## Searching crystals that contain boron for a target mean nearest-neighbour distance

We search 10 crystals that contain boron for a mean nearest-neighbour distance of 2.3784 Å within 0.0300 Å, computing one candidate at a time with r2SCAN in VASP.

For each candidate you already know the mean atomic mass, as listed here.

| candidate | mean atomic mass (u) |
|---|---|
| TiVB2 (C2/m) | 30.11 |
| BaIr2B2 (I4/mmm) | 108.68 |
| Pd2B (Pnnm) | 74.55 |
| AlB3P2N2 (Imm2) | 18.67 |
| AlBSb2 (R3m) | 70.33 |
| Al2B2AsP3 (Amm2) | 30.43 |
| V5SiB2 (I4/mcm) | 38.05 |
| TaNiB2 (Pnma) | 65.32 |
| BN (rock salt) | 12.41 |
| In4B4As3P5 (Pmm2) | 55.13 |

Past results for crystals that contain boron guide the search. In these crystals a higher mean atomic mass mostly means a larger mean nearest-neighbour distance.

For In4B4As3P5, the first candidate, you obtain 2.2105 Å.

That is too low, so the next candidate has a higher mean atomic mass: Pd2B, with 74.55 u. It gives 2.1124 Å.

Pd2B goes against the rule of thumb and takes the value further from the target. Clearly the mean atomic mass alone does not decide, and you carry on. To raise the value, you take BaIr2B2, with a higher mean atomic mass (108.68 u), and obtain 2.3907 Å.

BaIr2B2 yields 2.3907 Å and meets the target. This takes three runs in total.